I wanted to find the biaxial strain in the (110) plane at which GaN (rock salt) has an in-plane stress of -3.5 GPa, give or take 0.7 GPa, and used PET-OMat-S in UPET to get there. The only settings I can do runs at are -1.5, -0.75, +0.75 and +1.5 %.

At +1.5 % the first calculation gives 6.9 GPa.

The result so far is too high, and more stretching needs more tensile stress. That points to -0.75 %, and the run there gave -3.7 GPa.

This is close enough to -3.5 GPa, so no further runs were needed.